**Matching a target effective electron mass within crystals of space group Amm2**

The question is which of 8 crystals of space group Amm2 has an effective electron mass of 0.32 mₑ, within 0.02 mₑ. The effective electron mass is calculated with PBEsol in VASP, one candidate at a time.

For each candidate the band gap is already known from earlier calculations, and these values are collected in the following table.

```
candidate   band gap (eV)
TiSnPb2O6           2.203
MgTiGeO5            2.695
LiGaS2              1.849
K3TaNb2O9           1.901
Ba2ZrTiO6           2.705
TlSn2SbO6           0.866
Mg2Cd2SeS3          1.600
AlGa3As3P           0.868
```

The choice is guided by earlier results for crystals of space group Amm2, in which the band gap and the effective electron mass mostly rise together. The search opens with Mg2Cd2SeS3, for which the result is 0.18 mₑ. The value is too low, which points to a larger band gap. The next choice, K3TaNb2O9 at 1.901 eV, yields 0.45 mₑ. Following a straight line through the last two results, the target should lie at a band gap of about 1.756 eV. The nearest candidate still available is LiGaS2, with 1.849 eV, and it gives 0.24 mₑ. The search ends here without a match. Taken together, the results so far and the rule that guided the search place the band gap of the wanted crystal between 1.849 eV and 1.901 eV, yet none of the untried candidates falls in that range. The closest value found was that of LiGaS2, at 0.24 mₑ.